I looked for a crystal among 12 crystals that contain oxygen whose refractive index is 1.63 to within 0.03, computing one at a time with LDA in the unnamed plane-wave code. Here are the candidates with their minimum direct gap, taken from earlier calculations:

<table>
<tr><th>candidate</th><th>structure</th><th>minimum direct gap (eV)</th></tr>
<tr><td>BaTiO3</td><td>cubic perovskite</td><td>1.87</td></tr>
<tr><td>GaCuO2</td><td>R-3m</td><td>1.91</td></tr>
<tr><td>GeO2</td><td>P3_121</td><td>3.54</td></tr>
<tr><td>SnSiO4</td><td>Cmmm</td><td>2.41</td></tr>
<tr><td>SiGeO4</td><td>Cmmm</td><td>3.41</td></tr>
<tr><td>BaTiO3</td><td>Amm2</td><td>2.20</td></tr>
<tr><td>GaAgO2</td><td>P6_3/mmc</td><td>2.06</td></tr>
<tr><td>BaBiAsO6</td><td>P312</td><td>1.92</td></tr>
<tr><td>TiZnO3</td><td>R-3</td><td>3.08</td></tr>
<tr><td>BaSnO3</td><td>cubic perovskite</td><td>1.61</td></tr>
<tr><td>SiO2</td><td>P3_121</td><td>6.11</td></tr>
<tr><td>KNbO3</td><td>R3m</td><td>2.76</td></tr>
</table>

Going by past results for crystals that contain oxygen, those with a larger minimum direct gap mostly show a lower refractive index, and the candidate is chosen accordingly. I started with SiGeO4. Its refractive index comes out as 1.96. Above the target. A larger minimum direct gap is tried with GeO2 (3.54 eV), which gives 1.80. Since the value is too high, the next candidate is SiO2, whose minimum direct gap is larger (6.11 eV). Result: 1.59. Short answer: no hit. If the results so far and the search rule hold, the wanted crystal should have its minimum direct gap between 3.54 eV and 6.11 eV, and the untried candidates all lie outside that range. Closest result: SiO2 with 1.59.